At which biaxial strain in the (0001) plane does GaAlN2 (R-3m) have a band gap of 1.971 eV? Tolerance 0.020 eV. Runs use revPBE+D3 in SIESTA 5.4.2. The available settings are -2, -1, 0, +1 and +2 %. Nothing in between can be run.

Run 1, at 0 %, gives 2.321 eV. Too high. Probe at +2 % to find the direction. It gives 1.968 eV. That is within the tolerance. We stop here.